The question is which pressure gives Al4Sb3As (Cmmm) a lattice parameter c of 3.3717 Å, within a tolerance of 0.0050 Å. Each step is a calculation with PBEsol, carried out in VASP. Runs are available at 0, 2, 4 and 6 GPa and at no other settings.

Starting at 0 GPa, the calculation returns 3.4398 Å. It is known that pressure usually shortens the lattice parameters. Since the value found so far is too high, the search shifts accordingly to 4 GPa, where the result is 3.3821 Å. Heading the right way but not yet far enough, the search pushes on to 6 GPa, where the result is 3.3562 Å. Settings 4 GPa and 6 GPa sit next to each other in the available range, and the target of 3.3717 Å falls between their results. Neither is close enough to count, however. The best that can be offered is 4 GPa, which gives 3.3821 Å, together with a linear estimate of about 4.8 GPa for where the target would be reached.